## Finding the biaxial strain in the (0001) plane that gives SnSeS (P3m1) a chosen minimum direct gap

Here we look for the biaxial strain in the (0001) plane at which the minimum direct gap of SnSeS (P3m1) equals 1.02 eV, within 0.04 eV, based on PBE+D3 calculations in SIESTA 5.4.2. Runs are available only at the following settings: -1.6, -0.8, 0, +0.8 and +1.6 %.

Starting at 0 %, the calculation gives 0.83 eV. The result falls short of the target. A second run at -0.8 % is needed to see which way to go, and it gives 1.03 eV. That falls within the tolerance, which completes the search in two runs. An interpolation between the runs puts the point of exactly 1.02 eV at about -0.760 %.